**Finding the biaxial strain in the (001) plane that gives SiSnSe2S2 (C2) the wanted mean nearest-neighbour distance**

The question was at which biaxial strain in the (001) plane the mean nearest-neighbour distance of SiSnSe2S2 (C2) comes to 2.2380 Å, within 0.0004 Å. I answered it by calculations with PBEsol in GPAW 26.7.0. Runs are possible only at the following settings: 0, +1.5, +3 and +4.5 %.

I began at 0 %, which gave 2.2353 Å. With the result too low, I relied on the fact that stretching a crystal usually moves its atoms apart. That points towards +1.5 %, which gave 2.2380 Å. With this result the target is met within the tolerance, after two runs.